Our aim is a density of 3.8 g/cm³ for In4SbAsP2 (Pmm2), within 0.1 g/cm³. The setting to vary is the share of In replaced by Al, and each run is a PBEsol calculation in CP2K 2026.2. Runs can be done at 0, 25, 50, 75 and 100 %, but not at any setting in between or beyond.

The first run, at 0 %, gives 5.2 g/cm³. The first run used the setting at one end of the range, and its value came out too high. That leaves only settings on one side, so the next run uses 50 %. It gives 4.3 g/cm³. From a straight line through the two latest results, the target should be reached at about 78 %. Running at 75 %, the nearest option, gives 3.8 g/cm³. That meets the target of 3.8 g/cm³. The search is complete after three runs.